For BaTa2PbO6 (P4/mmm), the density depends on biaxial strain in the (001) plane. Which value gives 9.61 g/cm³, within 0.02 g/cm³? MACE-MPA-0 calculations in MACE 0.3.16 decide. We may pick from -2, -1, 0, +1 and +2 %. No other setting can be run.

We start at +1 %. The result is 9.42 g/cm³. We know that stretching a crystal usually lowers its density. The current value is too low. This points to 0 % as the next setting. The result is 9.54 g/cm³. The linear estimate from the last two runs is -0.6 %. Nearest to that is -1 %, which gives 9.66 g/cm³. So no available setting works. The neighbours -1 % and 0 % bracket 9.61 g/cm³, but both results fall outside the tolerance. -1 % is closest, with 9.66 g/cm³. A straight line through the two results meets the target at roughly -0.6 %.